Selection of a crystal by band gap from crystals that contain sulfur

Among 11 crystals that contain sulfur, the search looks for a band gap of 0.6 eV, allowing 0.1 eV. Each candidate is calculated separately with r2SCAN+rVV10 in the unnamed code.

Known beforehand for all candidates is the mean atomic mass, given here:

| candidate | mean atomic mass (u) |
|---|---|
| ZrSi3S8 (P-3m1) | 36 |
| Pb6Te3SeS2 (Pmmm) | 147 |
| TiMoTeSeS2 (P3m1) | 69 |
| ZrS2 (P6_3mc) | 52 |
| GeSnS3 (P2_1/c) | 58 |
| Hg6Te3SeS2 (Pmmm) | 144 |
| TiMoSe2S2 (P3m1) | 61 |
| In4SeS (P-3m1) | 95 |
| AsH5C4SO4 (P-1) | 15 |
| TiMoTe2S2 (P3m1) | 77 |
| PbS (rock salt) | 120 |

The choice of the next candidate follows a trend from earlier results for crystals that contain sulfur: where the mean atomic mass is higher, the band gap is mostly smaller. The search starts with Pb6Te3SeS2, which gives 0.2 eV. The result falls short of the target. Next comes Hg6Te3SeS2, whose mean atomic mass is lower at 144 u. Result: 0.0 eV. The result for Hg6Te3SeS2 moved away from the target, against the rule of thumb. The mean atomic mass alone does not decide the outcome. The search continues. Since the value is below the target, the search moves to a lower mean atomic mass. PbS, at 120 u, yields 0.6 eV. This matches 0.6 eV within the tolerance. The search ends here.